Which of 11 crystals that contain magnesium has a band gap of 1.882 eV, within 0.100 eV? To answer this, the band gap is calculated for one candidate at a time with vdW-DF-cx in SIESTA 5.4.2. The table below gives the mean nearest-neighbour distance of each candidate, taken from earlier calculations.

| candidate | structure | mean nearest-neighbour distance (Å) |
|---|---|---|
| MgIn2Se4 | R-3m | 2.6048 |
| MgSnO2 | P2_1/m | 2.0669 |
| LiMgSb | half-Heusler | 2.7769 |
| MgSiN2 | I-42d | 1.8552 |
| MgCd4Se5 | I-4m2 | 2.6360 |
| MgAu | CsCl type | 2.8395 |
| MgZn2Ge3O6 | P3m1 | 2.0410 |
| MgAlGaO4 | Imma | 1.9571 |
| Na2MgHg | P6_3/mmc | 2.9663 |
| LiMgCd | half-Heusler | 2.7665 |
| MgZnO2 | R-3m | 2.1269 |

Among crystals that contain magnesium, a larger mean nearest-neighbour distance has mostly gone with a smaller band gap in earlier results, and the choice of candidates is guided by this.

The first calculation, for Na2MgHg, yields 0.000 eV.

This is too low, so the next candidate has a smaller mean nearest-neighbour distance: MgIn2Se4, with 2.6048 Å. It gives 0.268 eV.

Since the result falls short of the target, MgZnO2 is chosen next for its smaller mean nearest-neighbour distance of 2.1269 Å. Its value is 2.595 eV.

The search was closed after three runs without a match. On the results so far and the rule guiding the search, the crystal sought should have a mean nearest-neighbour distance between 2.1269 Å and 2.6048 Å, yet none of the untried candidates falls within that interval. The closest value found was that of MgZnO2, at 2.595 eV.